Which strain along [100] under uniaxial stress gives B2SbAs (Cm) the required band gap

evGW0@r2SCAN calculations in VASP 6.6.1 locate the strain along [100] under uniaxial stress that gives B2SbAs (Cm) a band gap of 1.252 eV, within 0.005 eV. Before these runs, HSE06 relaxes each crystal structure. The available runs cover 0, +1, +2 and +3 % and no settings in between.

A first calculation at 0 % returns 1.264 eV.

The search opens at the extreme end of the range, and the result there is too high. That leaves settings on one side only. We run +1 % next and obtain 1.252 eV.

The target is met at +1 %, where the value is 1.252 eV. The search uses two runs.